Finding the pressure that gives GaCuO2 (R-3m) a target band gap

Calculations with PBEsol+D3 in SIESTA 5.4.2 are used to find out at which pressure the band gap of GaCuO2 (R-3m) equals 1.148 eV, to within 0.010 eV. Calculations are possible at 0, 2.5, 5, 7.5 and 10 GPa. Settings in between these values are not covered.

The first run, at 7.5 GPa, gives 1.096 eV. That is lower than needed. To find out which way to go, a second run is made at 5 GPa, with the result 1.040 eV.

From the last two runs, a linear estimate puts the target at about 9.8 GPa. The run is made at 10 GPa, the nearest available setting, and gives 1.149 eV. This value matches 1.148 eV within the tolerance, which ends the search.